### A search of films that contain oxygen for a given ionisation energy

Target: an ionisation energy of 8.206 eV, within 0.100 eV, among 11 films that contain oxygen. Method: HISS+SOC in the unnamed plane-wave code, one candidate per run. Before these calculations, the crystal structures had been relaxed with HSE06.

Before the search starts, the band gap of the candidates is already available from earlier calculations. The values are collected here.

```
candidate      crystal structure    film  band gap (eV)
CdSnO3(11-20)                R3c  11.1 Å            3.1
CaSnO3(10-11)                R-3  13.6 Å            4.6
InBiO3(11-20)                R3c   8.8 Å            4.0
NbGaO4(001)                 P2/c   9.9 Å            5.0
Ba4P2O(110)                 Cmce   9.7 Å            1.5
TaGaO4(010)                 P2/c  16.7 Å            5.8
Ca2PtO4(100)                Pbam   5.7 Å            2.0
BiVO4(100)              I4_1/amd   7.3 Å            4.6
HfO2(101)               P4_2/nmc   5.8 Å            6.7
Ba3Lu2O6(101)             I4/mmm  12.6 Å            4.4
Bi2SeO6(110)                Ccce  10.7 Å            4.2
```

Earlier results for films that contain oxygen show that those with a larger band gap mostly have a higher ionisation energy. This guides the choice of the next candidate.

We start with Ca2PtO4(100). Its ionisation energy comes out as 5.458 eV.

The result lies below the target, which points to a larger band gap. The next candidate is Bi2SeO6(110), with 4.2 eV, and it gives 7.989 eV.

Assuming a linear relation through the last two results, the target corresponds to a band gap of about 4.4 eV. The remaining candidate closest to this is Ba3Lu2O6(101), with a band gap of 4.4 eV, and it yields 5.421 eV.

With Ba3Lu2O6(101) the value moved away from the target, contrary to the rule of thumb. The band gap evidently does not decide everything, and the search goes on. Because the last result falls short of the target, HfO2(101) is taken next for its larger band gap of 6.7 eV. Its result is 8.205 eV.

The deviation is within the tolerance. The crystal sought has therefore been found after four runs.